The search seeks, among 8 crystals that contain beryllium, one with a volume per atom of 14.83 Å³ to within 0.50 Å³, calculating each candidate in turn with PBE in the unnamed code. The table lists the known mean atomic mass of every candidate.

```
candidate         mean atomic mass (u)
BeBi2Se6 (P-3m1)                100.09
Be7Te (P-6)                      23.84
BeCd2S3 (Imm2)                   55.00
BeH2 (Im-3m)                      3.68
Zn3BeTe4 (P-43m)                 89.44
BeTe6Br (Fm-3m)                 106.81
Mg2Be (I4_1/amd)                 19.21
BeTeS4 (P-1)                     44.14
```

Among crystals that contain beryllium, a higher mean atomic mass has mostly gone with a larger volume per atom in earlier results. The choice of candidates follows this rule.

For BeTeS4, the first candidate, the volume per atom comes out as 24.57 Å³.

The value is too high. BeH2 is calculated next, because its mean atomic mass of 3.68 u is lower. The result is 12.77 Å³.

From the last two results, a linear estimate gives a mean atomic mass of about 10.74 u. The closest candidate left is Mg2Be (19.21 u), which gives 20.35 Å³.

No untried candidate has a mean atomic mass between 3.68 u and 19.21 u, the interval in which the sought crystal is expected to lie according to the results so far and the rule guiding the search. The search therefore closed with BeH2 as the closest case, at 12.77 Å³.